Here's the question. At what thickness of a film with (110) faces does the electron affinity of ZnSe (zinc blende) reach 3.723 eV, within 0.020 eV? We answer it with BLYP+D3(BJ) calculations in SIESTA 5.4.2. We can't pick any setting we like. We can run at 6, 8, 10 and 12 Å, and only there.

Start with 10 Å. It comes out at 3.632 eV. That's too low. One run doesn't tell us which way to go. So we try 6 Å next. It gives 3.428 eV. Wrong direction. We turn around and try 12 Å. Result: 3.729 eV. That is within the tolerance. We stop here.